We want the pressure at which Rh (fcc) has a lattice parameter a of 3.756 Å, within 0.004 Å. The calculations for this are done with MEAM in LAMMPS. Only the settings 0, 5, 10, 15 and 20 GPa can be used for the runs, so we have to pick from this list.

The calculation at 0 GPa comes first and gives 3.800 Å.

So far the value is too high. Here some physics helps: pressure usually shortens the lattice parameters. Following that, we try 10 GPa and get 3.757 Å.

We have hit the target of 3.756 Å closely enough, so no more runs are needed. In total the search took two runs.